The goal is a minimum direct gap of 0.84 eV, with a tolerance of 0.10 eV, among 10 crystals of space group I-4m2. We work through them one by one with PBE calculations in GPAW. We start with the mean atomic mass, which is known for all of them.

```
candidate    mean atomic mass (u)
Sc2GeSe4                     68.3
TaInSi2O8                    40.0
Sc2GeTe2Se2                  82.2
HfGeO4                       52.5
Na5SrCaP3                    33.6
ScNbSi2O8                    26.8
ZrHfGe2O8                    45.2
Al2GaSbAs2                   65.9
CaMgNF                       24.3
HfSiO4                       45.1
```

Earlier results for crystals of space group I-4m2 show that those with a higher mean atomic mass mostly have a smaller minimum direct gap. That gives us a way to choose the next candidate.

For the first run we take CaMgNF and get 0.98 eV. Too high. We go to a higher mean atomic mass and take Na5SrCaP3, whose mean atomic mass is 33.6 u. That gives 0.81 eV. Since the result is within the tolerance of the target value, this is the crystal we wanted.